For MgCdCl4 (single layer), the strain along the line at right angles to a shortest lattice vector under uniaxial stress is sought that gives a band gap of 4.90 eV, with a tolerance of 0.01 eV. All runs use r2SCAN in VASP. The crystal structures had been relaxed beforehand with PBEsol. The protocol allows calculations at 0, +1, +2 and +4 % and at no intermediate or further settings.

At 0 % the first result is 5.06 eV. The first run used an end setting of the range and its result was too high, so only settings on one side remain. The next is +1 %, which gives 5.02 eV.

A straight line through the last two runs reaches the target at about +4.0 %. The nearest available setting is +4 %, which gives 4.90 eV. That lies within the tolerance, and no further runs are needed.